# Search among crystals that contain silver for a target band gap

Among 10 crystals that contain silver, one with a band gap of 2.516 eV, within 0.040 eV, is sought. The band gap is calculated for one candidate after another with r2SCAN0 in the unnamed code. Values of the volume per atom, obtained in earlier calculations, are given for each candidate in the following table.

| candidate | volume per atom (Å³) |
|---|---|
| ZnAg2SnSe3S (Cm) | 25.29 |
| AlAgSe2 (P-4m2) | 24.43 |
| GaAgSe2 (P-4m2) | 24.61 |
| TiZnCuAgS4 (I-4) | 20.34 |
| ZnCuAgGeS4 (I-4) | 19.97 |
| ZnCuAgSiS4 (I-4) | 19.37 |
| GaAgHg2Te4 (I-42m) | 32.47 |
| Al2GaAg3Se6 (C2) | 24.49 |
| ZnCuAgSnS4 (I-4) | 21.32 |
| Zn2GaAgTe4 (I-42m) | 29.40 |

The choice is guided by earlier results for crystals that contain silver, in which those with a larger volume per atom mostly have a smaller band gap.

The search starts with AlAgSe2, giving 2.844 eV.

As the value is too high, ZnAg2SnSe3S is calculated next, its volume per atom being larger at 25.29 Å³. The result is 1.757 eV.

Linear estimation from the last two results gives a volume per atom of about 24.69 Å³. The nearest remaining candidate, GaAgSe2 (24.61 Å³), is calculated and gives 1.886 eV.

As the value is too low, Al2GaAg3Se6 is calculated next, its volume per atom being smaller at 24.49 Å³. The result is 2.494 eV.

The crystal sought is thus found after four runs.